# Finding the biaxial strain in the (001) plane that gives Ta2CrC3 (Immm) its target in-plane stress

At which biaxial strain in the (001) plane does the in-plane stress of Ta2CrC3 (Immm) hit 5.7 GPa, within 1.0 GPa? We find out by running MACE-MPA-0 calculations in MACE. For this study, runs are limited to -2, -1, +1 and +2 %, with nothing in between.

Our first run is at -1 %. It comes out at -5.5 GPa.

So far the result is too low. We know that more stretching needs more tensile stress, so that points to +2 % as the next setting. It gives 9.9 GPa.

From the last two runs, a linear estimate lands at about +1.2 %. The closest setting we can use is +1 %. Result: 5.1 GPa.

That is inside the tolerance, so the search stops here after three runs.

Here is the full list of runs described above, in order:

| strain (%) | in-plane stress (GPa) |
|---|---|
| -1 | -5.5 |
| 2 | 9.9 |
| 1 | 5.1 |